The aim is to find the strain along [010] under uniaxial stress that gives TiNb2VO8 (Cm) a uniaxial stress of 1.464 GPa, to within 0.300 GPa. We run calculations with PBEsol in VASP to find it. Only the following settings are possible for the runs: -1.5, -0.75, +0.75 and +1.5 %.

We start at +1.5 %. The result is 3.045 GPa. The result was too high, so the setting had to change. From physics, more stretching needs more tensile stress. This points to +0.75 %, which gave 1.598 GPa. This is within the tolerance of the target, so the search ends.